**On the share of Mg replaced by Be needed for a given median optical transition energy in MgGeP2 (I-42d)**

Calculations with r2SCAN (shifted to the G0W0@r2SCAN gap) in VASP are used to find at which share of Mg replaced by Be the median optical transition energy of MgGeP2 (I-42d) comes to 5.236 eV, within 0.010 eV. Runs could be performed at 0, 25, 50, 75 and 100 % and at no other settings.

At 75 %, the first run yields 5.404 eV. Since the value is too high and a single run gives no direction, a second one follows at 100 %, yielding 5.498 eV. A straight line through the last two runs reaches the target at about 30 %. The nearest available setting is 25 %, which gives 5.367 eV. Going further in the same direction, a run at 0 % gives 5.237 eV. The result falls within the tolerance, which concluded the search.